The search runs over 13 crystals of space group I-4m2. The target Debye temperature is 506.75 K, within 10.00 K. One candidate at a time gets a PET-OMAD-S calculation in UPET.

For each candidate, the mean atomic mass is already known. Here it is:

| candidate | mean atomic mass (u) |
|---|---|
| Al2InSb3 | 89.0 |
| Cd3TeS2 | 88.2 |
| AlGa2P3 | 43.2 |
| YAl2In2N5 | 44.3 |
| Hg5TeSe4 | 144.6 |
| Hg5Se2S3 | 125.7 |
| GaB2SbAs2 | 60.5 |
| SrCuAgGe2 | 80.9 |
| Al2GaIn2N5 | 42.3 |
| ScAl2In2N5 | 39.9 |
| Mg2Zn2CdTe5 | 93.0 |
| Zn2BeSe3 | 62.8 |
| Al2InAs2P | 58.3 |

Here is a rule of thumb for crystals of space group I-4m2. When the mean atomic mass is higher, the Debye temperature is mostly lower. Earlier results support this, and we use it to choose. We start with Al2InAs2P. The result is 321.63 K. That is too low. So we want a crystal whose mean atomic mass is lower. We take ScAl2In2N5, with a mean atomic mass of 39.9 u. It gives 506.13 K. That is close enough to the target. This crystal is the one, and it took two runs to find.